The task is to find the share of Ta replaced by Zr that brings the Debye temperature of TaC (rock salt) to 643 K, within 4 K. Each run is a calculation with PBEsol in VASP. Runs are possible at 25, 50, 75 and 100 %, and at no other setting.

We begin at 25 %. The result is 623 K. The value from the first run is too low. That run used the outermost setting, so nothing lies further in that direction. We therefore turn to 50 %, and obtain 645 K. This lies within the tolerance of the target, so the search ends.